## Biaxial strain in the (001) plane as a means of setting the band gap of AlAs (zinc blende)

At which biaxial strain in the (001) plane does the band gap of AlAs (zinc blende) attain 1.065 eV, within a tolerance of 0.030 eV? This question is addressed by LDA calculations in SIESTA. The available runs are restricted to settings of -4.5, -3, -1.5 and 0 %.

We begin at −3 %, which gives 1.147 eV.

The result exceeds the target. As the direction of the dependence is not yet known, a further run at −4.5 % is performed, yielding 1.006 eV. With the target of 1.065 eV falling between the results for −4.5 % and −3 %, and no further setting available between them, the search ends without a result inside the tolerance. The nearest value, 1.006 eV, is obtained for −4.5 %. By linear interpolation, the target would correspond to approximately −3.9 %.